We searched for the biaxial strain in the (0001) plane that brought the minimum direct gap of CdCl2 (R-3m) to 3.33 eV, to within 0.02 eV, using LDA calculations in FLEUR. The calculations started from structures that had already been relaxed with PBE+D3(BJ). Only a fixed set of settings was available for the simulations: -1.2, 0, +1.2 and +2.4 %.

The search began at +2.4 %, which gave 3.05 eV. An extreme setting opened the search and produced a value below the target. The next step therefore went the only way left, to 0 %, where the result was 3.33 eV. This matched 3.33 eV closely enough, and the search was complete.